# Locating a crystal with a given ionisation energy among films that contain oxygen

For 12 films that contain oxygen, an ionisation energy of 8.07 eV is sought, within 0.10 eV. One candidate at a time is calculated, using RPBE in SIESTA 5.4.2. The mean nearest-neighbour distance of each candidate is known from earlier calculations. The values are listed below.

\begin{tabular}{lrrr}
\hline
candidate & crystal structure & film & mean nearest-neighbour distance (Å) \\
\hline
Zr3Hf3S4O8(001) & – & 8 Å, S at the surface & 2.1742 \\
ZrSiO4(110) & I4\_1/amd & 7.0 Å & 1.7478 \\
In2O3(10-11) & R-3c & 4.6 Å & 2.1297 \\
Hf2Sn3O10(001) & – & 8 Å, Hf at the surface & 2.0133 \\
Zr3Hf3Se4O8(001) & – & 8 Å, Se at the surface & 2.2168 \\
SiGeO4(110) & I4\_1md & 8.6 Å & 1.7946 \\
ZnP2O6(001) & C2/c & 4.7 Å & 1.5865 \\
TiO2(110) & rutile & 13.1 Å & 1.8821 \\
SnO2(001) & – & 8 Å, Sn at the surface & 2.0405 \\
Ta2O5(010) & Cmmm & 6.6 Å & 1.9451 \\
ZrHfO4(001) & – & 8 Å, O at the surface & 2.0327 \\
GeO2(0001) & P3\_221 & 5.8 Å & 1.7455 \\
\hline
\end{tabular}

Among films that contain oxygen, a larger mean nearest-neighbour distance has mostly been found together with a lower ionisation energy. The choice of candidates is guided by this. A first calculation is made for ZrSiO4(110). It gives 7.49 eV. The value is too low. The next candidate, ZnP2O6(001), has a smaller mean nearest-neighbour distance (1.5865 Å). For it, 8.05 eV is obtained. This crystal is accordingly the one looked for, and no further crystals are examined.